This search aims to identify, among 8 crystals that contain cobalt, one whose formation energy equals -0.250 eV/atom within 0.020 eV/atom. The formation energy of each candidate is computed individually with PBEsol in CP2K.

The mean nearest-neighbour distance of each candidate is known from earlier calculations and is listed below.

| candidate | mean nearest-neighbour distance (Å) |
|---|---|
| ZrCo6Si3Ge3 (P-6m2) | 2.384 |
| YCo6Ge6 (P6/mmm) | 2.455 |
| CoPt (CsCl type) | 2.580 |
| Al8CoCu3 (C222) | 2.469 |
| La3Co2 (R-3) | 2.696 |
| Co3PtGe4 (Pm) | 2.369 |
| CoRu3Si2Ge2 (Pm) | 2.412 |
| NbCo2Rh (P4/mmm) | 2.598 |

The choice of the next candidate is guided by earlier results for crystals that contain cobalt, in which a larger mean nearest-neighbour distance is mostly accompanied by a higher formation energy.

The first calculation concerns CoPt. Its formation energy comes out at 0.099 eV/atom.

Since the value exceeds the target, the next candidate should have a smaller mean nearest-neighbour distance. The calculation for Co3PtGe4, whose mean nearest-neighbour distance is 2.369 Å, gives -0.250 eV/atom.

With this result inside the tolerance, the search identifies this crystal as the one sought.